Identifying a crystal with a given maximum zone-centre phonon frequency without LO shift among crystals of space group P3m1 that contain carbon

Among 15 crystals of space group P3m1 that contain carbon, we look for a maximum zone-centre phonon frequency without LO shift of 581.50 cm⁻¹, allowing a tolerance of 10.00 cm⁻¹. The maximum zone-centre phonon frequency without LO shift is computed with SevenNet-l3i5 in SevenNet, one candidate at a time.

Each candidate's mean atomic mass is available beforehand and is shown below.

```
candidate,mean atomic mass (u)
TiWC,81.2
TaNbC,95.3
TiTaSnC,89.9
CrMoCN,43.5
K2Ge2CS,44.6
Si7GeC8,22.8
HfTaC,123.8
NbGeC2,47.4
NbMoCN,53.7
TaVWC3,75.3
HfV2CN2,53.4
K2Pb2CS,89.4
Si7PbC8,31.2
ZrNbCN,52.5
TiMoC,51.9
```

Among crystals of space group P3m1 that contain carbon, a higher mean atomic mass has mostly gone together with a lower maximum zone-centre phonon frequency without LO shift in earlier results, and the choice of candidates is guided by this. Starting with HfV2CN2, we obtain a maximum zone-centre phonon frequency without LO shift of 735.56 cm⁻¹. This is too high, so a crystal with a higher mean atomic mass comes next: TiWC, whose mean atomic mass is 81.2 u. It gives 560.66 cm⁻¹. A linear estimate from the last two results places the target near a mean atomic mass of 77.9 u. The closest remaining candidate is TaVWC3 (75.3 u), which yields 670.40 cm⁻¹. The search ends here without a match for the target of 581.50 cm⁻¹. The results obtained so far, read alongside the guiding rule, indicate that the wanted crystal should have a mean atomic mass between 75.3 u and 81.2 u. No candidate that remains untried has a mean atomic mass in this interval. Of the crystals computed, TiWC came closest, with a value of 560.66 cm⁻¹.